To find which of 11 crystals of four elements has an effective electron mass of 0.44 mₑ within 0.01 mₑ, candidates are calculated one at a time with rev-vdW-DF2 in CP2K. All structures used here had previously been relaxed with PBE. For each candidate, the band gap is already known from earlier calculations:

```json
[
  {"candidate": "KLiTa2O6", "structure": "R3", "band gap (eV)": 2.636},
  {"candidate": "Al2Ga2As3N", "structure": "C2", "band gap (eV)": 0.314},
  {"candidate": "LuTaN2F2", "structure": "P-4m2", "band gap (eV)": 2.192},
  {"candidate": "Y2AlBN4", "structure": "Cm", "band gap (eV)": 1.758},
  {"candidate": "Sr2TiSnO6", "structure": "I4/m", "band gap (eV)": 2.751},
  {"candidate": "Cs4ZrSnI12", "structure": "R-3m", "band gap (eV)": 0.572},
  {"candidate": "SiSbAsO7", "structure": "P6_3", "band gap (eV)": 2.143},
  {"candidate": "HfTiSi2C4", "structure": "P3m1", "band gap (eV)": 0.980},
  {"candidate": "Sc3Al4InN8", "structure": "R-3m", "band gap (eV)": 1.406},
  {"candidate": "Al12SbAsP10", "structure": "Amm2", "band gap (eV)": 0.969},
  {"candidate": "TiAg2WS6", "structure": "R3", "band gap (eV)": 0.329}
]
```

The choice is guided by a trend seen in earlier results for crystals of four elements: those with a larger band gap mostly show a larger effective electron mass. The search starts with LuTaN2F2, whose effective electron mass comes out as 0.81 mₑ. Since the value is too high, the search turns to a smaller band gap, choosing Cs4ZrSnI12 (0.572 eV). It gives 0.44 mₑ. This is the crystal the search was looking for, found after two runs.